For TiH2 (I4/mmm), we vary the pressure and calculate the elastic constant C33 with PET-OMAD-S in UPET 0.3.1 until it meets 193 GPa, within 3 GPa. The available runs cover 0, 3, 6, 9 and 12 GPa and no other settings.

A first run at 9 GPa returns 178 GPa. Too low, and with only one run the right direction is unclear, so we probe 3 GPa, which returns 162 GPa. A straight line through the two latest results meets the target near 14.6 GPa, so the next run uses 12 GPa and returns 192 GPa. The result matches the target of 193 GPa within the tolerance, and the search stops after three runs.